Matching a desired electron mean free path at 300 K within crystals of space group Imma

Among 8 crystals of space group Imma, we look for one with an electron mean free path at 300 K of 4.64 nm within 0.20 nm. The electron mean free path at 300 K is calculated for one candidate at a time with PBEsol in the unnamed plane-wave code.

For each candidate, the Drude plasma energy has been calculated before. These values are summarised in the table that follows.

| candidate | Drude plasma energy (eV) |
|---|---|
| BaIn2 | 2.45 |
| WMoN | 4.93 |
| TaAlCu | 3.59 |
| VMoN | 3.60 |
| AlCuW | 3.24 |
| TiMoN | 3.98 |
| LaIn2 | 2.67 |
| AlCuMo | 3.31 |

Earlier results are available for crystals of space group Imma. They show that the electron mean free path at 300 K mostly falls as the Drude plasma energy rises, so a higher Drude plasma energy points to a shorter electron mean free path at 300 K. This guides the selection.

The first candidate is WMoN, with an electron mean free path at 300 K of 2.96 nm.

The value lies below the target. The next choice is VMoN, with a lower Drude plasma energy of 3.60 eV. It gives 4.76 nm.

The result agrees with the target of 4.64 nm within the tolerance. This crystal is the one looked for.